## Matching a set effective electron mass: survey of crystals of space group P4/mmm

Which of 8 crystals of space group P4/mmm has an effective electron mass of 0.265 mₑ, within 0.010 mₑ? Candidates are calculated one by one, using AM05 in SIESTA. The geometries used here are those obtained from an earlier relaxation with r2SCAN.

Earlier calculations give the following values of band gap for the candidates.

| candidate | band gap (eV) |
|---|---|
| Sr2NbAlO6 | 0.4 |
| Cs2SrV4O12 | 2.6 |
| Ba2ZrHfO6 | 3.2 |
| Ba2TiSnO6 | 2.3 |
| Ba2ZrTiO6 | 2.2 |
| Sr2TaInO6 | 0.8 |
| Sr2InPO6 | 0.4 |
| Ba2TiPbO6 | 0.6 |

Among crystals of space group P4/mmm, a larger band gap has generally gone with a larger effective electron mass in earlier results, and the search is steered accordingly. First candidate: Ba2ZrHfO6, giving an effective electron mass of 0.491 mₑ. Since the value is too high, the search moves to a smaller band gap and takes Cs2SrV4O12 (2.6 eV), which yields 2.287 mₑ. The result for Cs2SrV4O12 does not follow the trend with band gap, so the band gap is clearly not all that counts. Since the value is too high, the search moves to a smaller band gap and takes Sr2InPO6 (0.4 eV), which yields 0.262 mₑ. That matches the target of 0.265 mₑ, so this is the crystal being looked for.